## The effective electron mass of crystals of four elements and the search for a target value

Among 10 crystals of four elements, one with an effective electron mass of 0.40 mₑ, within 0.02 mₑ, is sought. Candidates are calculated one at a time with LDA in SIESTA. Earlier calculations supply the band gap for all candidates, which are listed here.

| candidate | structure | band gap (eV) |
|---|---|---|
| Ba4Zr3PbO12 | Im-3m | 2.33 |
| Cs2Zn3TeN2 | P6/mmm | 0.80 |
| In2SiSnO7 | Cm | 1.95 |
| YZn3As2P | P-6m2 | 0.66 |
| ZrPbSeO2 | P4/mmm | 0.97 |
| Ba3SrTa2O9 | P-3m1 | 3.31 |
| MgPbTeSe | R3m | 0.41 |
| BaCaZr2O6 | I-42m | 3.70 |
| MgCdSn2O6 | R3 | 1.65 |
| Ga4InAsP4 | R3m | 0.85 |

Within crystals of four elements, band gap and effective electron mass mostly rise together in earlier results, with a larger band gap giving a larger effective electron mass. This guides which candidate comes next.

The first candidate is BaCaZr2O6, and its effective electron mass comes out as 1.00 mₑ.

Since the value is too high, ZrPbSeO2 follows, with its smaller band gap of 0.97 eV. The result is 0.12 mₑ.

A straight line through the last two results puts the target at a band gap of about 1.84 eV. Of those left, In2SiSnO7 comes nearest (1.95 eV), and it gives 0.28 mₑ.

Linear estimate from the last two results: a band gap of about 2.68 eV. The closest remaining candidate is Ba4Zr3PbO12, at 2.33 eV, giving 0.36 mₑ.

The result is too low. Next is Ba3SrTa2O9, whose band gap is larger at 3.31 eV, and it gives 0.67 mₑ.

Going by the results so far and the rule that guided the search, the wanted crystal should have a band gap between 2.33 eV and 3.31 eV. None of the untried candidates lies in that range, so the search ends here. The closest result came from Ba4Zr3PbO12, with 0.36 mₑ.